### A crystal with a set band gap among crystals that contain silver

Goal: find among 14 crystals that contain silver one with a band gap of 2.21 eV within 0.10 eV. Candidates are calculated one after another using r2SCAN in Quantum ESPRESSO. Before these calculations, the geometries were relaxed with PBE.

The mean atomic mass is already known for every candidate:

```json
[
  {"candidate": "NaAgPdH4", "structure": "I-4m2", "mean atomic mass (u)": 34.5},
  {"candidate": "Cs2CrAgCl6", "structure": "P-3m1", "mean atomic mass (u)": 63.8},
  {"candidate": "Al2Ni3Ag3", "structure": "Pmm2", "mean atomic mass (u)": 69.2},
  {"candidate": "MgAgF3", "structure": "cubic perovskite", "mean atomic mass (u)": 37.8},
  {"candidate": "ZnAg", "structure": "CsCl type", "mean atomic mass (u)": 86.6},
  {"candidate": "Cu3AgPt", "structure": "R3m", "mean atomic mass (u)": 98.7},
  {"candidate": "CsAgCl2", "structure": "Cmcm", "mean atomic mass (u)": 77.9},
  {"candidate": "AgCl", "structure": "rock salt", "mean atomic mass (u)": 71.7},
  {"candidate": "Rb3K3Ag2O2", "structure": "P-4m2", "mean atomic mass (u)": 62.1},
  {"candidate": "Ba2LiAgF6", "structure": "Fm-3m", "mean atomic mass (u)": 50.3},
  {"candidate": "RbAgO", "structure": "I4/mmm", "mean atomic mass (u)": 69.8},
  {"candidate": "Li2AgF3", "structure": "P6_3/mcm", "mean atomic mass (u)": 29.8},
  {"candidate": "TiAg", "structure": "P4/nmm", "mean atomic mass (u)": 77.9},
  {"candidate": "LiAgF2", "structure": "Pmn2_1", "mean atomic mass (u)": 38.2}
]
```

Guide for this search: among crystals that contain silver, those with a higher mean atomic mass mostly have a smaller band gap. This comes from earlier results. AgCl is calculated first. It gives 1.41 eV. The value is too low, so the search moves to a lower mean atomic mass. Rb3K3Ag2O2 has 62.1 u, and its result is 0.40 eV. Rb3K3Ag2O2 went the wrong way. So the mean atomic mass alone does not decide the result. The search continues. We are below the target. The next crystal, Li2AgF3, has a lower mean atomic mass (29.8 u) and gives 2.17 eV. This is the crystal that was looked for. The search ends here.